## The strain along [0001] under uniaxial stress at which ZnGeN2 (R3m) reaches the wanted mean nearest-neighbour distance

You wanted to know what strain along [0001] under uniaxial stress brings the mean nearest-neighbour distance of ZnGeN2 (R3m) to 1.873 Å, give or take 0.001 Å. I ran PBEsol calculations in VASP 6.6.1 to find out. The set-up only allows runs at -2, -1, 0, +1 and +2 %, so I can't check any intermediate values.

I started at −2 %, which gave 1.868 Å.

So far the value had come out too low. As stretching a crystal usually moves its atoms apart, the sensible next step was −1 %, and that run gave 1.870 Å.

Since the value moved towards the target without reaching it, I carried on in the same direction to 0 %, which gave 1.873 Å.

That falls within the tolerance, so no further runs were needed.